## Search over biaxial strain in the (10-10) plane for a target band gap of AlAgO2 (R-3m)

This section records a search for the biaxial strain in the (10-10) plane at which the band gap of AlAgO2 (R-3m) equals 1.16 eV to within 0.01 eV. All runs used PBEsol in CP2K 2026.2. Calculations are possible at 0, +0.8, +1.6 and +2.4 % only, and at no other setting.

The first run, at 0 %, gives 1.41 eV.

The first run was at an extreme setting and gave a value that was too high. Only settings on one side of it remain, so I continued with +0.8 %, which gives 1.32 eV.

Taking the last two runs and joining them by a straight line gives about +2.22 % for the target. Running +2.4 %, the closest available, gives 1.16 eV.

I accepted this value, since it lies within the tolerance, and made no further runs.